One of 9 crystals of space group P-3m1 that contain nitrogen is to be found whose electronic permittivity is 6.11, to within 0.10. PBEsol calculations in Quantum ESPRESSO treat one candidate at a time.

Earlier calculations give the band gap of each candidate:

```
candidate   band gap (eV)
Li6I3N              2.028
Sc2Ga3InN6          1.407
Sr2HN               1.743
ZnBe2N2             3.304
Ca2HN               1.625
Hf2CN4              2.518
Ba2HN               1.450
Y2InN3              1.239
Sc2GaN3             0.720
```

Since earlier results for crystals of space group P-3m1 that contain nitrogen mostly pair a larger band gap with a lower electronic permittivity, the search is guided by the band gap.

1. Starting with Y2InN3, the calculation gives 9.13.
2. To lower the result, the next crystal has a larger band gap: Hf2CN4, 2.518 eV, giving 6.42.
3. The result is above the target. A larger band gap is needed, so ZnBe2N2 (3.304 eV) comes next and gives 6.03.

This matches the target of 6.11, so this crystal is the one sought. The search ends after three runs.